At which share of Ta replaced by Mo does the volume per atom of TaSiGe (I4mm) reach 14.474 Å³, within 0.060 Å³? Calculations with PBE in Quantum ESPRESSO 7.5 answer this. Calculations can be done at 0, 25, 50, 75 and 100 % and at no other setting.

The search begins at 50 %, with a result of 15.047 Å³. Too high as it stands, the result leaves the direction open, so a second run is made at 100 %, giving 14.471 Å³. This agrees with 14.474 Å³ to within the tolerance, and the search is complete.